### Matching a prescribed minimum direct gap within a set of crystals that contain sulfur

To find which of 16 crystals that contain sulfur reaches a minimum direct gap of 1.609 eV within 0.100 eV, the candidates are calculated one by one with r2SCAN in VASP 6.6.1. The following table gives the known mean atomic mass of every candidate.

```
candidate    structure  mean atomic mass (u)
Cd5Te2Se2S        Imm2                   101
LiHS              Ama2                    13
Ca2MgS3           Immm                    33
Ba3Se2S           Immm                   100
La4TeSO4          Cmmm                    78
ZnPb2S3           Immm                    96
Ga2SeS          Pmn2_1                    63
Zn5Hg3SeS7        P3m1                    77
NbCu3S4          P-43m                    51
Cd2Bi2S4IBr         Cm                    98
ZnPbTeS            R3m                   108
Ag3Bi2SbS6       P-3m1                    88
TaCu3S4          P-43m                    62
Sc2PbB2S7          R32                    45
YScB2S6            R-3                    35
Cd5TeSeS3         Imm2                    86
```

Among crystals that contain sulfur, a higher mean atomic mass has mostly gone with a smaller minimum direct gap in earlier results, and the choice of candidates follows this.

For La4TeSO4, the first candidate, the minimum direct gap comes out as 2.870 eV. With the value too high, ZnPbTeS follows, having a higher mean atomic mass of 108 u. It gives 1.592 eV. Here the tolerance is met, and this crystal is the one that was looked for.